The task: find the pressure at which the lattice parameter a of NiRuSi4 (R-3m) comes to 3.818 Å, within 0.004 Å. The runs use AM05 in VASP 6.6.1. Only a limited set of settings is available. It consists of 0, 3, 6 and 12 GPa.

We start at 0 GPa. The result is 3.852 Å.
Here the result is too high. It is known that pressure usually shortens the lattice parameters. Following this, we try 6 GPa. It yields 3.806 Å.
One side of the target is at 0 GPa, the other at 6 GPa. The run at 3 GPa, between them, gives 3.828 Å.
At this point the search stops. Neither 3 GPa nor 6 GPa is within the tolerance, although 3.818 Å lies between their results. The two are neighbours. Closest is 3 GPa, with 3.828 Å. Interpolating linearly gives about 4.4 GPa for the target.